For Y2ScAlO6 (P-6m2), we look for the pressure that brings the lattice parameter c to 11.688 Å, allowing a tolerance of 0.010 Å. Each run is an MS2 calculation in GPAW. Keep in mind that runs are possible at 0, 3, 6 and 9 GPa and at no other settings.

A first run at 0 GPa gives a value of 11.760 Å.

We know that pressure usually shortens the lattice parameters. With the current value too high, this points to 6 GPa as the next setting, and the run there gives 11.626 Å.

Fitting a straight line to the last two points, we expect the target at roughly 3.2 GPa. The closest available choice, 3 GPa, yields 11.691 Å.

Since this falls within the tolerance, the search ends after three runs.